We searched 12 crystals of space group P-4m2 for a crystal whose effective electron mass equals 0.151 mₑ to within 0.010 mₑ, calculating one candidate at a time with LDA in GPAW.

Earlier calculations had given the band gap of every candidate. These values are collected in the following table.

```
candidate,band gap (eV)
Al3CuAs2Te2,0.74
GaAl3N4,3.21
AlGa2InAs4,0.43
CsMgAgSe2,0.36
Na2MgZnAs2,0.56
AlInP2,1.45
MgHgS2,1.10
InAlSb2,0.60
GaBN2,2.97
HfGeO4,1.13
BeHgS2,1.12
Ga2AsP,1.05
```

Among crystals of space group P-4m2, earlier results showed that the effective electron mass was mostly larger where the band gap was larger, and candidates were chosen accordingly.

A first calculation for BeHgS2 yielded an effective electron mass of 0.163 mₑ. The result was too high, so a crystal with a smaller band gap was chosen next: MgHgS2, with a band gap of 1.10 eV. It gave 0.145 mₑ. This crystal met the requirement, and the search ended after two runs.